# Finding the biaxial strain in the (001) plane that gives MnZnO2 (Pmc2_1) a chosen density

At what biaxial strain in the (001) plane does the density of MnZnO2 (Pmc2_1) reach 4.95 g/cm³, to within 0.01 g/cm³? We answer this with PBE calculations in VASP. Calculations are available only at -3, -2, -1 and 0 %, so the answer has to be one of these settings.

Starting at 0 %, we find 4.86 g/cm³. Because stretching a crystal usually lowers its density and the current value is too low, the search moves to −2 %. The result there is 4.95 g/cm³. That is close enough to 4.95 g/cm³, and the search stops after two runs.